### Selecting a crystal by Debye temperature from among crystals of three elements

The aim is to find, among 11 crystals of three elements, one with a Debye temperature of 257.78 K within 20.00 K. Candidates are calculated one by one using PBEsol in VASP.

Earlier calculations give the following values of volume per atom for the candidates.

```
candidate         volume per atom (Å³)
RbLiSe (P4/nmm)                  25.79
Sc2AlN3 (I4/mmm)                 10.38
Y3Mg2Sn (P-3m1)                  25.75
YCo2Si2 (I4/mmm)                 14.21
K4SnTe4 (P-43m)                  40.39
TiAl6W (P4/mmm)                  15.09
Li4BrN (R-3m)                    13.41
Nb2AsP (Imm2)                    16.33
TiNbB (P3m1)                     14.03
Sc2C3N6 (C2/m)                   10.74
ZnCoTe2 (P-3m1)                  19.57
```

Among crystals of three elements, a larger volume per atom has mostly gone with a lower Debye temperature in earlier results. The search uses this to decide which candidate to try.

1. The first candidate is Sc2C3N6, with a calculated Debye temperature of 664.53 K.
2. Too high. The next choice is RbLiSe, whose volume per atom of 25.79 Å³ is larger, and it yields 221.22 K.
3. The last two results, joined by a straight line, indicate a volume per atom of around 24.55 Å³. The closest candidate still available is Y3Mg2Sn (25.75 Å³). Its result is 277.20 K.

With this result inside the tolerance, the crystal sought has been found.